A series of PBEsol calculations with FLEUR MaX-R8.1 was used to identify the pressure at which the Fermi velocity of HfTiO2 (R-3m) comes to 4.36 ×10⁵ m/s, within 0.02 ×10⁵ m/s. Calculations are available only at the following settings: 0, 5, 10 and 15 GPa.

The first run, at 0 GPa, gives 4.06 ×10⁵ m/s. A value below the target at the limiting setting restricted the search to the settings on the opposite side. Accordingly, 5 GPa was chosen for the second run, and it gave 4.17 ×10⁵ m/s. A linear estimate from the last two results places the target near 13.6 GPa. At the closest available setting, 15 GPa, we obtain 4.37 ×10⁵ m/s. The tolerance is thus satisfied, and the search terminates after three runs.

The calculations described above are listed in the following table in the order in which they were performed.

\begin{tabular}{lr}
\hline
pressure (GPa) & mean Fermi velocity (×10⁵ m/s) \\
\hline
0 & 4.06 \\
5 & 4.17 \\
15 & 4.37 \\
\hline
\end{tabular}